Here we look for a crystal among 10 crystals that contain germanium with a Debye temperature of 528.76 K, within 10.00 K, calculating the Debye temperature with PET-OMat-S in UPET candidate by candidate.

Here are the candidates together with their mean nearest-neighbour distance, as found in earlier calculations.

| candidate | structure | mean nearest-neighbour distance (Å) |
|---|---|---|
| GeSn2TeSe3 | P1 | 2.76 |
| Si7Ge4C3 | R3m | 2.11 |
| MnPtGe | P6_3/mmc | 2.62 |
| Co3NiSi3Ge | R3 | 2.33 |
| TiNbGe4 | F222 | 2.65 |
| Zr2HfTiSi4Ge4 | C2 | 2.67 |
| Al3Mo3SiGe2 | C2 | 2.60 |
| MnCo2Ge | Heusler | 2.48 |
| Nb3Co3Si2Ge | P-6 | 2.46 |
| WMoSi2Ge2 | C2/m | 2.65 |

Earlier results for crystals that contain germanium show that those with a larger mean nearest-neighbour distance mostly have a lower Debye temperature, which helps guide the choice.

Starting with Nb3Co3Si2Ge, the calculation gives 472.76 K. That is below the target. Next comes Co3NiSi3Ge, with a smaller mean nearest-neighbour distance of 2.33 Å, and it gives 523.09 K. That is close enough to 528.76 K, which makes this the crystal the search was after.